**Which biaxial strain in the (0001) plane gives Al2PN (R3m) the right in-plane stress**

We want to find the biaxial strain in the (0001) plane at which Al2PN (R3m) has an in-plane stress of -5.362 GPa, give or take 0.600 GPa. To get there, we run LDA in SIESTA 5.4.2. Keep in mind that the choices are -3, -1.5, +1.5 and +3 %. We can't do a run at any other setting.

Starting at -1.5 %, we get -3.582 GPa. The value so far is too high, and we know that more stretching needs more tensile stress. That points us to -3 %, which gives -5.234 GPa. That's within the tolerance of the target, so we can stop here.